Finding the biaxial strain in the (0001) plane that gives Mg3TeSe2 (P3m1) a target density

We want the density of Mg3TeSe2 (P3m1) to come to 3.326 g/cm³, give or take 0.006 g/cm³, and we look for the biaxial strain in the (0001) plane that does this. Each run is a PET-OMat-S calculation in UPET. The available settings are -1.5, -0.75, 0, +0.75 and +1.5 %, and no others can be used for a run.

The starting run at -0.75 % comes out at 3.411 g/cm³. The value so far is too high. Since stretching a crystal usually lowers its density, the next run uses +0.75 %, which gives 3.356 g/cm³. A linear estimate from the last two runs puts the target near +1.57 %. We run at +1.5 %, the closest available setting, and get 3.330 g/cm³. This is close enough to 3.326 g/cm³, so the search is complete after three runs.

Here are the runs from this section once more, in the order in which they were done.

| strain (%) | density (g/cm³) |
|---|---|
| -0.75 | 3.411 |
| 0.75 | 3.356 |
| 1.5 | 3.330 |